**Searching among crystals of space group Pmm2 for a target minimum direct gap**

Among 15 crystals of space group Pmm2, we look for a minimum direct gap of 2.6 eV, allowing a tolerance of 0.1 eV. The minimum direct gap is computed with PBEsol in the unnamed code, one candidate at a time.

The formation energy of each candidate is known from earlier calculations and is listed in the following table.

| candidate | formation energy (eV/atom) |
|---|---|
| TaAlPb2O6 | −2.268 |
| Ca2In2O5 | −2.124 |
| Zr4SO7 | −3.157 |
| Al6Sb3AsP2 | −0.273 |
| ZrTiSnPbO6 | −2.439 |
| AlInAsP | −0.339 |
| RbScSeO | −1.928 |
| BaSrZr2O6 | −3.353 |
| ZrHf2Pb3O9 | −2.547 |
| Al2GaInP4 | −0.433 |
| B2SbAs | 0.220 |
| Sr2HfTiO6 | −3.303 |
| Mg2TiSnO6 | −2.290 |
| Cd4SeS3 | −0.622 |
| SrHfTiSnO6 | −2.870 |

Earlier results for crystals of space group Pmm2 show a tendency for the minimum direct gap to be smaller when the formation energy is higher. This is used to guide the selection.

For AlInAsP, the first candidate, the minimum direct gap comes out as 1.0 eV.

The result lies below the target. Moving to a lower formation energy, we calculate ZrHf2Pb3O9 (formation energy −2.547 eV/atom) and find 2.6 eV.

With this result, the crystal sought has been found, after two runs in total.